### Finding the pressure that gives AgW3 (P2/m) a chosen lattice parameter c

For AgW3 (P2/m), the lattice parameter c should reach 5.4155 Å, within 0.0040 Å. The task is to find the pressure at which this happens. Each run is a PBE calculation in VASP. The calculations can only be done at 0, 2.5, 5 and 7.5 GPa.

I started at 5 GPa. This gives 5.3882 Å. So far the result is too low. Since pressure usually shortens the lattice parameters, the next setting should be 2.5 GPa. The run with 2.5 GPa gives 5.4154 Å. This value is close enough to 5.4155 Å. No further runs are needed.